We seek the strain along [111] under uniaxial stress at which BeSe (zinc blende) has a density of 4.331 g/cm³, within 0.007 g/cm³. The calculations use PBEsol in VASP 6.6.1. We can run the calculation at -3.6, -2.4, -1.2 and 0 %, and at no other setting.

At 0 %, the first run yields 4.317 g/cm³.

The value so far is too low. We know that stretching a crystal usually lowers its density. The next setting is therefore -2.4 %. It gives 4.385 g/cm³.

The runs at -2.4 % and 0 % lie on either side of the target. A run at -1.2 %, between them, follows. It returns 4.351 g/cm³.

No available setting meets the target of 4.331 g/cm³. It falls between the results for -1.2 % and 0 %. These two settings are neighbours. Neither is close enough. The nearer one is 0 % at 4.317 g/cm³. Linear interpolation puts the target near -0.5 %.